## Which of the crystals of space group P-43m has the wanted isotopically pure lattice thermal conductivity at 300 K

The task is to find, among 12 crystals of space group P-43m, a crystal whose isotopically pure lattice thermal conductivity at 300 K is 14 W/(m K) within 1 W/(m K). Calculations with PET-OMAD-S in UPET treat one candidate after another.

Previous calculations supply the following values of transverse speed of sound:

<table>
<tr><th>candidate</th><th>transverse speed of sound (km/s)</th></tr>
<tr><td>In4Sb3P</td><td>1.89</td></tr>
<tr><td>ZnCd3S4</td><td>2.11</td></tr>
<tr><td>MgBe3Se4</td><td>2.95</td></tr>
<tr><td>GaIn3As4</td><td>2.21</td></tr>
<tr><td>ScB3N4</td><td>6.07</td></tr>
<tr><td>Cd4Te3S</td><td>1.48</td></tr>
<tr><td>Ga3InAs4</td><td>2.46</td></tr>
<tr><td>InB3N4</td><td>5.45</td></tr>
<tr><td>AlIn3P4</td><td>2.73</td></tr>
<tr><td>Si4GeC3</td><td>5.38</td></tr>
<tr><td>Cd4TeS3</td><td>1.75</td></tr>
<tr><td>Zn3HgTe4</td><td>1.76</td></tr>
</table>

Within crystals of space group P-43m, earlier results link a higher transverse speed of sound to a higher isotopically pure lattice thermal conductivity at 300 K in most cases. This points the search to the next candidate.

Starting with ZnCd3S4, we obtain an isotopically pure lattice thermal conductivity at 300 K of 12 W/(m K).

The result is below the target. We turn to GaIn3As4, whose transverse speed of sound is higher at 2.21 km/s, and obtain 13 W/(m K).

This crystal is therefore the one sought, and the search ends after two runs.